### The mean nearest-neighbour distance of La2HSe2I (Pmm2) as a function of biaxial strain in the (100) plane

Calculations with PBEsol in Quantum ESPRESSO serve to find the biaxial strain in the (100) plane that brings the mean nearest-neighbour distance of La2HSe2I (Pmm2) to 2.6926 Å, to within 0.0006 Å. Calculations are available only at -1, 0, +1 and +2 %, so the answer must be chosen from these settings.

Starting at -1 % gives 2.6793 Å. The value so far is too low. Since stretching a crystal usually moves its atoms apart, the next run uses +1 %, which gives 2.6884 Å.

The last two points, joined by a straight line, meet the target at roughly +1.9 %. The closest available setting is +2 %, with a result of 2.6922 Å. The result is within the tolerance, which ends the search after three runs.